Screening crystals that contain nickel for a given entropy at 298 K

Which of 13 crystals that contain nickel has an entropy at 298 K of 24.0 J/(K·mol of atoms), within 0.7 J/(K·mol of atoms)? We answer this by calculating the entropy at 298 K of one candidate after another with PET-OMAD-S in UPET 0.3.1.

Values of volume per atom for all candidates, known from earlier calculations, are collected in the table below.

```
candidate,volume per atom (Å³)
Al3Ni5 (Cmmm),11.3
Al3Ni2 (P-3m1),13.5
Al2NiRh (P4/mmm),12.5
Ga3Ni2 (P-3m1),13.5
Ni3Pb2S2 (R-3m),17.3
HfNiSi (half-Heusler),15.7
BeAlNi2 (Heusler),10.3
TiAlNi2 (Heusler),12.4
MgNi2Sn (Heusler),14.1
Ni3Pb2Se2 (R-3m),18.2
HfNi2Sn (Heusler),14.9
LaNi2B2C (I4/mmm),11.4
NiAsS (P2_13),14.8
```

Among crystals that contain nickel, a larger volume per atom mostly goes with a higher entropy at 298 K, according to earlier results. The search uses this trend.

The calculation begins with MgNi2Sn and yields 33.6 J/(K·mol of atoms). The value is too high. We therefore turn to Al3Ni5, whose volume per atom is smaller at 11.3 Å³, and obtain 24.6 J/(K·mol of atoms). The search is thus complete after two runs, with this crystal as the result.